Among 8 crystals that contain copper, we want one whose transverse speed of sound is 0.99 km/s, within 0.06 km/s. The transverse speed of sound is calculated for each candidate in turn, with AM05 in SIESTA. The mean atomic mass of each candidate is already known and is listed below.

```
candidate,structure,mean atomic mass (u)
NbCu3Te4,P-43m,99
NbCu3S4,P-43m,51
Cu3AgO2,R-3m,55
BaCu2S2,I4/mmm,66
Cu3AgBr4,P-43m,77
CuBr,zinc blende,72
NbCu3Se4,P-43m,75
CuAg3Br4,P-43m,88
```

The choice is guided by earlier results for crystals that contain copper, where a higher mean atomic mass usually came with a lower transverse speed of sound.

1. We start with NbCu3S4. Its transverse speed of sound is 2.54 km/s.
2. Above target, so on to CuAg3Br4, where the mean atomic mass is higher (88 u). It gives 0.88 km/s.
3. The result is below target, so a lower mean atomic mass is called for. Cu3AgBr4 has 77 u and comes out at 0.96 km/s.

The search is done, since this crystal is the match. Total: three runs.